Here the search runs over 12 crystals of space group P3m1. The aim is a band gap of 0.69 eV, within 0.05 eV, and each candidate is calculated separately with LDA in SIESTA. All crystal structures were first relaxed with a different method, namely PBE, and then used in these calculations. What we know in advance is the mean atomic mass of each candidate, shown in the table below.

\begin{tabular}{lr}
\hline
candidate & mean atomic mass (u) \\
\hline
MnCd2SeS2 & 70.5 \\
InAgAu3 & 162.7 \\
Zn3SnO4 & 47.4 \\
Al7Co2Ni2Cu4 & 45.2 \\
SiGeSn2 & 84.5 \\
SiGe & 50.4 \\
Zn3Se2S & 64.4 \\
ScAlGaN3 & 30.6 \\
Hg2TeSe & 151.9 \\
Ni2CuSn & 74.9 \\
ZrHfTi2W8 & 153.0 \\
CaGaGeH & 45.9 \\
\hline
\end{tabular}

Earlier results for crystals of space group P3m1 show that those with a higher mean atomic mass mostly have a smaller band gap. This guides the choice of the next candidate. We begin with Zn3Se2S and obtain 1.23 eV. The result lies above the target. We therefore turn to a crystal with a higher mean atomic mass, namely Ni2CuSn (74.9 u), and obtain 0.00 eV. A straight line through the last two points meets the target at a mean atomic mass of about 69.0 u. The nearest candidate left, MnCd2SeS2 with 70.5 u, gives 0.32 eV. After three runs, the search stops here with nothing found. Read together with the rule that guided the choice of candidates, the results place the mean atomic mass of the wanted crystal between 64.4 u and 70.5 u. No candidate that remains untried has a mean atomic mass in that interval, and the nearest value obtained was 0.32 eV, for MnCd2SeS2.